Identifying a crystal with a given mean nearest-neighbour distance among crystals of three elements

We search 11 crystals of three elements for one with a mean nearest-neighbour distance of 2.7140 Å to within 0.0400 Å. Candidates are calculated one after another using PBE in VASP 6.6.1. As a guide, the known values of the mean atomic mass are listed below for each candidate.

```
candidate          mean atomic mass (u)
VMoO5 (I4mm)                         32
KTlCl2 (P-3m1)                       79
TiMo3N2 (Imm2)                       61
BaSnS3 (Imma)                        70
NbV3O8 (P2/m)                        31
Na6BiN (P-6m2)                       45
CoCu3N (R3m)                         53
FeNi2B3 (C2/m)                       34
GeSnO4 (P2_12_12)                    43
AgIO3 (P6_3)                         57
TiTaAg2 (P-6m2)                     111
```

For crystals of three elements, earlier results indicate that the mean nearest-neighbour distance is mostly larger when the mean atomic mass is higher. The search makes use of this.

For VMoO5, the first candidate, the mean nearest-neighbour distance comes out as 1.8221 Å. With the result below the target, we continue with BaSnS3, whose mean atomic mass is higher at 70 u. It gives 2.7011 Å. The search thus ends with this crystal, which meets the target within the tolerance.